YIn3 (Cu3Au type): finding the biaxial strain in the (001) plane that gives the wanted density

For YIn3 (Cu3Au type), at which biaxial strain in the (001) plane does the density come to 7.77 g/cm³ within 0.01 g/cm³? This is settled by LDA calculations in VASP 6.6.1. We can run at 0, +0.5, +1 and +1.5 % and at no other settings.

We begin at 0 %, which gives 7.82 g/cm³. Current result too high. Physically, stretching a crystal usually lowers its density. That points towards +1 %, which returns 7.71 g/cm³. On a straight line through the last two results, the target would lie at about +0.45 %. The nearest setting to hand is +0.5 %. It gives 7.77 g/cm³. Inside the tolerance, so no further runs are needed. Three runs in all.